The task is to find, among 12 crystals of space group P3m1 that contain phosphorus, a crystal with an elastic constant C13 of 32.12 GPa, to within 2.00 GPa. Each candidate is calculated separately with PET-OMat-S in UPET. For each candidate the formation energy is already known from previous calculations, as shown below.

```
candidate	formation energy (eV/atom)
In4B4As3PN4	-0.0890
AlBP2	-0.2170
MnCrBiP	0.0068
Al3B3PN5	-0.8623
Ga8P3N5	-0.2621
In3As2P	-0.2261
SrGeP2	-0.1560
AlGaAsP3	-0.1555
AlGaIn2P4	-0.3416
Al4PN3	-1.0266
In4SbP3	-0.1570
MnZnPI	-0.0900
```

Among crystals of space group P3m1 that contain phosphorus, a higher formation energy has mostly gone with a lower elastic constant C13 in earlier results. The search uses this to choose candidates.

Starting with In4B4As3PN4, we get 39.83 GPa. We need a lower value and therefore a higher formation energy. The next candidate, MnCrBiP (0.0068 eV/atom), yields 33.84 GPa. This crystal meets the target of 32.12 GPa, and the search stops here.